Target: a mean nearest-neighbour distance of 2.4962 Å ± 0.0030 Å for WSeS (single layer), by adjusting the share of W replaced by Nb. Calculations: PBE, CP2K. Runs are restricted to 0, 25, 50, 75 and 100 %, and no other settings can be requested.

At 0 %, the calculation gives 2.4572 Å. Since the first run already sat at the end of the range and fell short of the target, only settings on one side are left. Next is 25 %: 2.4661 Å. The change was in the right direction but too small. A run at 75 % yields 2.4941 Å. This matches the target of 2.4962 Å within tolerance. The search stops after three runs.